### Matching a set longitudinal speed of sound within crystals of four elements

We look among 11 crystals of four elements for one whose longitudinal speed of sound is 2.14 km/s, to within 0.20 km/s. Each candidate is calculated separately with PBE in ABINIT.

Each candidate with its mean atomic mass, which we already have:

| candidate | mean atomic mass (u) |
|---|---|
| ScTaPd2Sn2 (R3m) | 113 |
| CsRbICl (P4mm) | 95 |
| AlGaSbP (P3m1) | 62 |
| Al3BAs2P2 (Pmm2) | 38 |
| ScAl2InN4 (P3m1) | 34 |
| ScSnSe2I (I-4m2) | 90 |
| YSc2InN4 (P2/m) | 44 |
| YScInN3 (P3m1) | 48 |
| ScAl2GaN4 (Pm) | 28 |
| Ba2LaNbO6 (Fm-3m) | 60 |
| CsKICl (R3m) | 84 |

In earlier results for crystals of four elements, mean atomic mass and longitudinal speed of sound mostly move in opposite directions: a higher mean atomic mass, a lower longitudinal speed of sound. That tells us where to look. The first run, for AlGaSbP, gives 5.13 km/s. Too high. So next a crystal with a higher mean atomic mass: CsRbICl, whose mean atomic mass is 95 u. It gives 2.13 km/s. This crystal meets the condition, and the search ends here.